## Which biaxial strain in the (001) plane gives SnO2 (rutile) the wanted basal-plane lattice thermal conductivity at 300 K

To find the biaxial strain in the (001) plane at which the basal-plane lattice thermal conductivity at 300 K of SnO2 (rutile) is 13.6 W/(m K), within 0.8 W/(m K), I ran a series of calculations with PET-OMat-S in UPET 0.3.1. Runs are possible only at 0, +1.5, +3 and +4.5 %, so that is the set of settings to choose from.

The first setting was 0 %, with a result of 28.8 W/(m K).

Since the starting run sat at the extreme end of the range and its result was already too high, the search could only move the other way. I tried +1.5 % next and got 24.8 W/(m K).

Drawing a straight line through the last two results puts the target at roughly +5.7 %. The closest setting I could use was +4.5 %, and there the result was 13.3 W/(m K).

Since this lies within the tolerance, the search was complete after three runs.

For reference, the table below lists every run from above in the order it was done.

| strain (%) | basal-plane lattice thermal conductivity at 300 K (W/(m K)) |
|---|---|
| 0 | 28.8 |
| 1.5 | 24.8 |
| 4.5 | 13.3 |